In this protocol the shear modulus of 10 crystals that contain phosphorus is calculated one crystal after the other with PET-OMAD-S in UPET 0.3.1 until one of them reaches 32.1 GPa within 3.0 GPa. Earlier calculations provide the volume per atom for every candidate, and these values are collected in the table below.

| candidate | volume per atom (Å³) |
|---|---|
| Ir2P (antifluorite) | 14.1 |
| KSnP (P6_3mc) | 28.7 |
| LaScP2 (P4/mmm) | 23.0 |
| CdSnP2 (I-42d) | 25.0 |
| K4PCl (R-3m) | 37.4 |
| Al4SbP2N (P-4m2) | 18.9 |
| Cd3AsP (Pmm2) | 24.1 |
| AlBPN (P3m1) | 11.4 |
| CuPN2 (I-42d) | 9.4 |
| Al2AsP (F-43m) | 21.6 |

In earlier results for crystals that contain phosphorus, those with a larger volume per atom have mostly shown a lower shear modulus, and the selection of candidates relies on this.

We begin with K4PCl, and the calculation gives 5.4 GPa. The result is below the target, so we continue with KSnP, a candidate with a smaller volume per atom (28.7 Å³), and obtain 17.4 GPa. By a straight line through the last two results, the target lies near a volume per atom of 18.0 Å³. Al4SbP2N comes closest among the rest (18.9 Å³) and gives 35.8 GPa. The straight line through the last two results hits the target near 20.9 Å³ in volume per atom. Of the crystals left, Al2AsP is nearest, with 21.6 Å³. It comes out at 38.7 GPa. For Al2AsP the result departs from the target instead of approaching it, so the volume per atom cannot be all that matters. The search goes on from here. Since the result lies above the target, we turn to a crystal with a larger volume per atom, namely LaScP2 at 23.0 Å³. It gives 33.5 GPa. Since the value falls inside the tolerance, the search ends here with this crystal as the one sought.